Which thickness of a film with (11-20) faces brings the electron affinity of TiSiC2 (P3m1) to 3.32 eV, give or take 0.02 eV? Runs with PBE in GPAW settle it. Before these calculations, the crystal structures were relaxed with PBEsol. The available runs cover 4.9, 6.5, 8.1 and 9.7 Å and nothing in between.

The search opens at 9.7 Å, where the result is 3.29 eV. With the first run at an extreme setting already falling short, the search can move in one direction only. It continues with 6.5 Å and obtains 3.41 eV. The target lies between the results at 6.5 Å and 9.7 Å, so the next run goes to 8.1 Å, between the two. It gives 3.33 eV. With the target reached within the tolerance, no further runs are needed. In total the search took three runs.

The following table collects each run described so far, from first to last.

```
thickness (Å)	electron affinity (eV)
9.7	3.29
6.5	3.41
8.1	3.33
```